# Finding the share of Br replaced by Cl that gives AgBr (rock salt) the wanted density

This section looks for the share of Br replaced by Cl that brings the density of AgBr (rock salt) to 5.8 g/cm³ within 0.1 g/cm³. Each run is a PBE calculation in VASP. The settings we are able to run are 0, 25, 50, 75 and 100 %, and no others.

At 75 %, our first calculation gives 5.6 g/cm³.

We are below the target and do not yet know which way to go, so we also run at 50 %. That gives 5.8 g/cm³. The result lies within the tolerance, which completes the search.